**Looking through crystals that contain copper for a set value of mean nearest-neighbour distance**

Using AM05 in SIESTA, we go through 8 crystals that contain copper one at a time, looking for a mean nearest-neighbour distance of 2.5446 Å within 0.0300 Å.

Each candidate's mean atomic mass is known in advance, and the table lists it.

\begin{tabular}{lrr}
\hline
candidate & structure & mean atomic mass (u) \\
\hline
InCuW2O8 & C2/c & 56 \\
CuH & rock salt & 32 \\
AlCuO2 & P6\_3/mmc & 31 \\
Cu2HgPbTe4 & I-42m & 131 \\
SrScCuS3 & Cmcm & 49 \\
GaCuS2 & I-42d & 49 \\
CuAsSe2 & R3m & 74 \\
HfInCu2 & Heusler & 105 \\
\hline
\end{tabular}

Among crystals that contain copper, a higher mean atomic mass mostly goes with a larger mean nearest-neighbour distance, according to earlier results. That helps us pick the next candidate.

1. Our first calculation, for CuH, gives 1.9088 Å.
2. The value is too low. Going to a higher mean atomic mass, the next candidate is HfInCu2 at 105 u, giving 2.7318 Å.
3. Above the target, so we choose CuAsSe2, whose mean atomic mass of 74 u is lower, and obtain 2.4396 Å.

Let's close this search. Our rule and the runs so far tell us the right crystal should sit between 74 u and 105 u in mean atomic mass. There is no remaining candidate in that interval. Of everything we computed, CuAsSe2 came closest, with 2.4396 Å.